Here we search for the biaxial strain in the (0001) plane at which the band gap of ScAlN2 (P3m1) equals 3.208 eV to within 0.004 eV, using PW91 in SIESTA. The workflow supports runs at 0, +0.8, +1.6 and +2.4 % and at no other settings.

The starting point is 0 %, with a result of 3.216 eV. A first run at the outermost setting gave a value that was too high. The only way to go from there is toward the other end, so we tried +0.8 % next and got 3.196 eV. Neither 0 % nor +0.8 % gets within the tolerance of the target, although 3.208 eV sits between their results and the two settings are neighbours. The closer result belongs to 0 %, at 3.216 eV. Drawing a straight line between the two results, the target would be reached at about +0.32 %.